**Search over biaxial strain in the (100) plane for a set mean nearest-neighbour distance of SiGeSn (Cm)**

Search for the biaxial strain in the (100) plane that brings the mean nearest-neighbour distance of SiGeSn (Cm) to 2.540 Å, within 0.001 Å, using PBE calculations in GPAW. The available settings are 0, +0.8, +1.6 and +2.4 %. No runs are possible between or beyond them.

Starting at 0 % gives 2.516 Å. +1.6 % next, because the value is too low and stretching a crystal usually moves its atoms apart. Result: 2.532 Å.

The last two runs, joined by a straight line, meet the target at roughly +2.40 %. Using +2.4 %, the nearest available, gives 2.540 Å. This is close enough to 2.540 Å, so the search ends here, after three runs.

The table below gives every run, in the order carried out.

\begin{tabular}{lr}
\hline
strain (\%) & mean nearest-neighbour distance (Å) \\
\hline
0 & 2.516 \\
1.6 & 2.532 \\
2.4 & 2.540 \\
\hline
\end{tabular}